The aim is to find the biaxial strain in the (0001) plane at which Si3C (P3m1) has a strain normal to the plane of -0.6 % (tolerance 0.1 %). Calculations were run with Tersoff in LAMMPS. The available settings are limited to -1, -0.5, +0.5 and +1 %.

The first run, at -1 %, gives 0.6 %. It is known that a crystal that is stretched in a plane usually gets thinner across it. As the value at this point was too high, -0.5 % was chosen next and returned 0.3 %. From a linear estimate the target should lie at roughly +1.00 %. The run is made at +1 %, the closest available setting, and returns -0.6 %. With -0.6 % at +1 %, the condition is satisfied and the search ends after three runs.